Which thickness of a film with (11-20) faces gives Be3CdSeS3 (R3m) an ionisation energy of 6.153 eV, to a tolerance of 0.060 eV? Runs with HSE03 in VASP settle the question. All structures used here had first been relaxed with PBEsol. The settings open to calculation are restricted to 3.6, 5.4, 7.2 and 9 Å.

At 3.6 Å, the starting point, the result is 6.975 eV. At the extreme setting used first, the value was too high. This leaves only the settings on one side to be tried. The run at 7.2 Å gives 6.112 eV. The result meets the target within the tolerance, and the search stops here, after two runs.